This memo covers a search through 10 films with (110) faces that contain palladium for a surface energy of 1.568 J/m², with a tolerance of 0.040 J/m². I run PBE calculations in the unnamed plane-wave code on one candidate at a time. The candidates and their mean nearest-neighbour distances, taken from earlier calculations, are listed below.

```
candidate         crystal structure    film  mean nearest-neighbour distance (Å)
Fe2CoPd(110)                 P4/mmm   7.8 Å                               2.4602
Ti3CoPd2Ge3(110)               Amm2   5.3 Å                               2.4485
Fe2PdPt(110)                   Pmmm   8.8 Å                               2.6299
FeCoPd2(110)                   Pmmm   6.6 Å                               2.5958
Zn2AuPd(110)                Heusler   8.8 Å                               2.6488
Ni2PdPt(110)                   Pmmm   4.3 Å                               2.5671
HfPdBi(110)                    I4mm   9.6 Å                               2.8081
MnCo2Pd(110)                   P4mm   7.8 Å                               2.4506
Ti3Pd5(110)                  P4/mmm  11.7 Å                               2.6240
Pd4Pt2Si2Ge(110)               Amm2   6.9 Å                               2.3923
```

Earlier results for films with (110) faces that contain palladium show that those with a larger mean nearest-neighbour distance mostly have a lower surface energy. This relation guides the choice among the candidates.

Starting with Ti3CoPd2Ge3(110), I obtain a surface energy of 1.779 J/m². The value lies above the target, which points to a larger mean nearest-neighbour distance. The next candidate is Ni2PdPt(110), with 2.5671 Å, and it yields 1.613 J/m². A straight line through the last two points gives a target mean nearest-neighbour distance of roughly 2.5993 Å. Among those left, FeCoPd2(110) is closest at 2.5958 Å, and its result is 1.578 J/m². The result meets the target value 1.568 J/m², so this is the crystal I was looking for.